## A search over the share of Te replaced by S for the electron affinity of Bi2Te3 (single layer)

The electron affinity of Bi2Te3 (single layer) depends on the share of Te replaced by S, and the task is to find the setting at which it equals 4.42 eV within 0.04 eV. All calculations use r2SCAN in VASP 6.6.1. All structures entering these calculations had previously been relaxed with PBE. It should be kept in mind that the runs are restricted to the settings 0, 50, 83.3 and 100 %.

The first calculation, at 83.3 %, gives 5.22 eV.

The value lies above the target. Since one run alone does not indicate the direction to take, a second calculation is done at 0 %, which gives 4.42 eV. The value now agrees with the target of 4.42 eV within the tolerance, and the search is complete after two runs.